Here the question is which of 13 crystals of space group Cm reaches a Debye temperature of 369 K, give or take 20 K. The Debye temperature is computed for one candidate at a time, with PET-OMat-S in UPET 0.3.1. The mean nearest-neighbour distance of each candidate is known from earlier calculations and is listed in the table below.

| candidate | mean nearest-neighbour distance (Å) |
|---|---|
| In4BSb5 | 2.646 |
| Si10GePb | 2.396 |
| Al3Ga3P2N4 | 2.012 |
| Al2GaIn2Sb5 | 2.730 |
| AlInAuAs3 | 2.525 |
| Al3Ga3AsN5 | 1.981 |
| Hf2Ta2NbCN4 | 2.179 |
| TaNbSb2 | 2.804 |
| NiCu2Pt | 2.566 |
| Si4Ge5Sn | 2.436 |
| ScAl3GaInN6 | 1.943 |
| Zr7HfC3N5 | 2.294 |
| Si3Ge2Pb3C4 | 2.092 |

For crystals of space group Cm, earlier results suggest that the Debye temperature is mostly lower where the mean nearest-neighbour distance is larger. We use this as a guide.

First, Al3Ga3AsN5 is calculated, with a result of 600 K.

The result is too high. Going to a larger mean nearest-neighbour distance leads us to Si10GePb (mean nearest-neighbour distance 2.396 Å), with a result of 435 K.

A linear estimate from the last two results places the target near a mean nearest-neighbour distance of 2.562 Å. The nearest remaining candidate is NiCu2Pt (2.566 Å), which yields 320 K.

From a straight line through the two most recent results, the target corresponds to a mean nearest-neighbour distance of about 2.494 Å. The closest remaining crystal is AlInAuAs3 (2.525 Å), with a result of 135 K.

Contrary to the rule of thumb, AlInAuAs3 takes us away from the target. More than the mean nearest-neighbour distance is at play, so the search continues. Because the last result is too low, the next choice is Si4Ge5Sn, a crystal with a smaller mean nearest-neighbour distance (2.436 Å). It gives 374 K.

This crystal meets the target within the tolerance, and no further candidates need to be checked.